This search targets a density of 4.0 g/cm³ (within 0.6 g/cm³) among 9 crystals of two elements. I calculate candidates one by one with PBE in the unnamed code. Each candidate's mean atomic mass is known in advance, as listed in the following table.

| candidate | mean atomic mass (u) |
|---|---|
| CuF3 (Fmm2) | 30.13 |
| Al3N (P6_3/mcm) | 23.74 |
| MoS2 (C2/c) | 53.36 |
| Ge2As (I4/mmm) | 73.39 |
| W2N (P-3m1) | 127.23 |
| CdOs3 (Cu3Au type) | 170.77 |
| Si3C2 (P6/mmm) | 21.66 |
| NaP2 (P3_121) | 28.31 |
| Hf2Si3 (P6/mmm) | 88.25 |

I guide the selection by a trend seen in earlier results for crystals of two elements: a higher mean atomic mass mostly comes with a higher density.

1. I begin with NaP2 and find a density of 2.0 g/cm³.
2. The result falls short of the target. I therefore choose MoS2, whose mean atomic mass is higher at 53.36 u, and obtain 4.1 g/cm³.

This crystal matches the target of 4.0 g/cm³ within the tolerance, so it is the one I was looking for. The search took two runs.